We want to find the strain along [110] under uniaxial stress that brings the uniaxial stress of WO3 (P4/ncc) to 6.726 GPa, give or take 0.800 GPa, using r2SCAN in the unnamed plane-wave code. Runs can be done at -3, -1.5, +1.5 and +3 %, but not at any setting in between or beyond.

At -1.5 %, the first result is -4.449 GPa. So far the value is too low. Since more stretching needs more tensile stress, the next setting to try is +1.5 %, which gives 3.749 GPa.

A straight line through the last two runs reaches the target at about +2.6 %. The nearest available setting is +3 %, which gives 7.226 GPa. That is close enough to the target of 6.726 GPa, so the search ends after three runs.